### A screen of crystals of space group P6_3/mmc that contain chlorine for a chosen density

The task was to find a crystal with a density of 15.13 g/cm³, within 0.10 g/cm³, among 11 crystals of space group P6_3/mmc that contain chlorine. Calculations used PBE in VASP, one crystal after another.

The mean atomic mass was already known for every candidate. It is listed below.

| candidate | mean atomic mass (u) |
|---|---|
| Ti2Cl | 44 |
| NiCl | 47 |
| ZnCl3 | 43 |
| LiCuCl3 | 35 |
| VAgCl3 | 53 |
| Sn3Cl | 98 |
| Cl | 35 |
| NbAgCl3 | 61 |
| W3Cl | 147 |
| In3Cl | 95 |
| RbCl3 | 48 |

We relied on a trend seen in crystals of space group P6_3/mmc that contain chlorine. Where the mean atomic mass was higher, the density was mostly higher too. The next candidate was picked on that basis.

1. The search began with Cl, which gave 2.53 g/cm³.
2. The value fell short, so we moved to a higher mean atomic mass. W3Cl, at 147 u, gave 15.15 g/cm³.

The crystal matched the target. We stopped here.